Calculations with PBE+D3(BJ) in the unnamed code are used to find the biaxial strain in the (100) plane that brings the density of V2W2Te3S5 (Cm) to 7.041 g/cm³, within 0.020 g/cm³. Calculations are available only at the following settings: -2.4, -1.2, 0, +1.2 and +2.4 %.

A first run is made at 0 %. It gives 7.257 g/cm³.

It is known that stretching a crystal usually lowers its density. As the value is too high, the search moves to +2.4 % and obtains 7.029 g/cm³. The target of 7.041 g/cm³ is thus met within the tolerance, and the search stops here.